Mean nearest-neighbour distance screening of crystals that contain chromium

The task is to find which of 12 crystals that contain chromium has a mean nearest-neighbour distance of 2.4803 Å, within 0.0400 Å. We calculate the mean nearest-neighbour distance one candidate at a time with PBEsol in the unnamed code. The table below lists the known mean atomic mass of each candidate.

<table>
<tr><th>candidate</th><th>structure</th><th>mean atomic mass (u)</th></tr>
<tr><td>Ta2Cr3CN4</td><td>Amm2</td><td>58.59</td></tr>
<tr><td>Nb8Cr</td><td>I4/mmm</td><td>88.36</td></tr>
<tr><td>CrBiO3</td><td>R32</td><td>61.79</td></tr>
<tr><td>CrPd3Rh5</td><td>Imm2</td><td>98.42</td></tr>
<tr><td>LiCr3O8</td><td>Pnnm</td><td>24.24</td></tr>
<tr><td>Cr4C3N</td><td>Pm-3m</td><td>32.25</td></tr>
<tr><td>TaNbCr4</td><td>P6_3mc</td><td>80.31</td></tr>
<tr><td>MnCr3As4</td><td>P2/m</td><td>63.83</td></tr>
<tr><td>CrPt3</td><td>Cu3Au type</td><td>159.31</td></tr>
<tr><td>TiCr3Se6</td><td>R3</td><td>67.77</td></tr>
<tr><td>CrWN2</td><td>R3</td><td>65.96</td></tr>
<tr><td>CrAg2O4</td><td>Cmcm</td><td>47.39</td></tr>
</table>

Within crystals that contain chromium, a higher mean atomic mass mostly means a larger mean nearest-neighbour distance, as earlier results show. This trend steers the selection.

First, CrPd3Rh5 yields 2.6187 Å. That is too high, so the next candidate has a lower mean atomic mass: Nb8Cr, at 88.36 u. It gives 2.7482 Å. The result for Nb8Cr moves away from the target, against the rule of thumb, so mean atomic mass is not the only factor. The search continues. To bring the value down, we pick a crystal with a lower mean atomic mass, CrBiO3 at 61.79 u. It gives 2.0681 Å. Fitting a straight line to the last two points gives a mean atomic mass of roughly 77.89 u. Of the remaining crystals, TaNbCr4 comes closest at 80.31 u. It yields 2.5375 Å. From the last two results, a linear estimate gives a mean atomic mass of about 78.05 u. The closest candidate left is TiCr3Se6 (67.77 u), which gives 2.4680 Å. This crystal fits the target of 2.4803 Å, and the search stops here.